For VNi2Pd3Si3 (Amm2), the density depends on the share of Si replaced by Ge. This search finds the share of Si replaced by Ge that gives a density of 8.79 g/cm³, within 0.09 g/cm³. The calculations are done with PBEsol in VASP 6.6.1. Calculations are restricted to the settings 0, 33.3, 66.7 and 100 %.

At 33.3 %, the first run gives 8.58 g/cm³. Since the value is too low, the setting has to change. Which way to change it is unknown after one run. The run at 0 % gives 8.15 g/cm³.

The value moved further from the target. The setting is changed in the other direction, to 66.7 %. There the value is 9.01 g/cm³. No available setting meets the tolerance. The neighbouring settings 33.3 % and 66.7 % give results on either side of 8.79 g/cm³. Of the two, 33.3 % comes closest, with 8.58 g/cm³. Linear interpolation places the target near 50 %.